### Looking through crystals of space group P4/mmm for the right net spin moment per atom

Among 17 crystals of space group P4/mmm, we are looking for a net spin moment per atom of 0.69 μB, within 0.07 μB, calculating one candidate after another with r2SCAN in the unnamed plane-wave code. All geometries come from an earlier relaxation with PBE. For each candidate, the density of states near the Fermi level is known from calculations done before. The values are:

```
candidate  DOS within 0.2 eV of the Fermi level (states/eV per atom)
Fe7NiN2                                                        0.562
ZrTi2PbO6                                                      0.542
Al2CoPt                                                        0.266
FeHgPt2                                                        0.541
Fe3Co2Ni                                                       0.807
MnAl2Co                                                        0.342
Ba2VSbO6                                                       0.253
Al2CoCu                                                        0.276
KGdRu2S6                                                       0.740
Ba2MoGeO6                                                      0.181
Ba2MnHgS4                                                      0.211
Zn2Fe6BN                                                       0.667
FeNi                                                           0.622
MnCoNi6                                                        0.872
NiPt                                                           1.034
Ba2VBiO6                                                       0.167
Mn6Zn2BN                                                       0.396
```

For crystals of space group P4/mmm, past results suggest that a larger net spin moment per atom usually comes with a higher density of states near the Fermi level. We pick candidates with that in mind.

First up is Ba2MoGeO6, with a net spin moment per atom of 0.12 μB. To bring the value up to the target, we chose a crystal with a higher density of states near the Fermi level, namely Mn6Zn2BN at 0.396 states/eV per atom. The result is 1.89 μB. From the last two points, a straight line suggests a density of states near the Fermi level of about 0.250 states/eV per atom. We picked Ba2VSbO6, the closest remaining candidate at 0.253 states/eV per atom, and got 0.15 μB. A straight line through the last two results puts the target at a density of states near the Fermi level of about 0.297 states/eV per atom. Of the candidates left, Al2CoCu comes closest, with 0.276 states/eV per atom, and it gives 0.15 μB. That is too low, so we moved to a crystal with a higher density of states near the Fermi level: MnAl2Co, at 0.342 states/eV per atom. It gives 0.62 μB. So this is the crystal we were looking for, and the search ends after five runs.